To see where the minimum direct gap of ZnGeN2 (R3m) comes to 0.79 eV within 0.02 eV, I varied the thickness of a film with (11-20) faces and calculated each case with PBEsol in VASP 6.6.1. The settings available to me are 4.8, 6.4, 8 and 9.6 Å, and nothing in between.

My first run, at 4.8 Å, gave 0.84 eV. The value from my first run was too high, and that run had used the last setting available in that direction. That left one side only, so I tried 8 Å and got 0.45 eV. The results at 4.8 Å and 8 Å enclose the target, and a run at 6.4 Å between them gave 0.79 eV. This is close enough to 0.79 eV, and the search ended with that run.